At which strain along [0001] under uniaxial stress does the transverse strain of Zn8TeSe7 (R3m) come to −0.153 %, within 0.040 %? This question is addressed by Stillinger-Weber calculations performed with LAMMPS. The settings considered here are limited to -1.5, -0.75, +0.75 and +1.5 %.

At −1.5 %, the first run returns 0.354 %. The present value is too high. Because a crystal that is stretched in one direction usually shrinks across it, the appropriate next setting is −0.75 %, and this yields 0.176 %. A linear estimate from the two latest runs gives approximately +0.64 %. Running at the nearest available setting, +0.75 %, yields −0.176 %. The result agrees with −0.153 % to within the tolerance, so the search ends here, after three runs in total.

The table below collects every run reported here, in the sequence in which it was performed.

| strain (%) | transverse strain (%) |
|---|---|
| −1.5 | 0.354 |
| −0.75 | 0.176 |
| 0.75 | −0.176 |